Our task is to locate the strain along [0001] under uniaxial stress that brings the transverse strain of AlN (wurtzite) to -0.66 %, within 0.07 %, by means of MEAM calculations in LAMMPS. The admissible settings for a run are -2, -1, +1 and +2 %. No other values can be treated.

We begin at -1 %, which yields 0.34 %. We know from physics that a crystal that is stretched in one direction usually shrinks across it. With the present value too high, the appropriate next setting is +2 %, and the calculation there gives -0.64 %. This value is close enough to -0.66 %, and the search is complete after two runs.